This search aims to find which of 10 crystals that contain lutetium reaches a band gap of 4.229 eV, to within 0.200 eV. The calculations use PBEsol in SIESTA 5.4.2, one crystal after another.

Earlier calculations already provide the formation energy of each candidate, listed in the table below.

| candidate | formation energy (eV/atom) |
|---|---|
| LuYO3 (R3c) | -3.70 |
| LiLuO2 (I4_1/amd) | -3.16 |
| LuAl2GaO6 (R3) | -2.90 |
| LuPb2AsO6 (P4/mmm) | -1.71 |
| LuGaO3 (P6_3/mmc) | -2.83 |
| LuScMn4O8 (C2/m) | -2.34 |
| Lu2ScGaSe6 (P-6m2) | -1.35 |
| LiLuO2 (R-3m) | -3.04 |
| LuTe (zinc blende) | -0.61 |
| LaLuAl2O6 (P-3m1) | -3.24 |

In earlier calculations on crystals that contain lutetium, a higher formation energy has mostly been accompanied by a smaller band gap, which gives the search a sensible direction.

First in line is Lu2ScGaSe6, with a calculated band gap of 0.000 eV. That is too low, so the next candidate should have a lower formation energy: LaLuAl2O6, with -3.24 eV/atom. It gives 3.228 eV. Since the value is below the target, the search moves to a crystal with a lower formation energy, namely LuYO3 (-3.70 eV/atom), which gives 4.247 eV. That is within the tolerance, so this crystal is the one the search was looking for, found after three runs.